# Pt (fcc): finding the right pressure for a target lattice parameter a

Goal for Pt (fcc): find the pressure at which its lattice parameter a reaches 3.90 Å, within 0.01 Å. We calculate this with r2SCAN in GPAW. The available settings are limited to 0, 5, 10 and 15 GPa, and the answer must be sought among these.

At 0 GPa the first run comes out at 3.95 Å.
10 GPa is the next setting to try, since the current value is too high and pressure usually shortens the lattice parameters. It comes out at 3.90 Å.
Close enough to 3.90 Å, so we're done.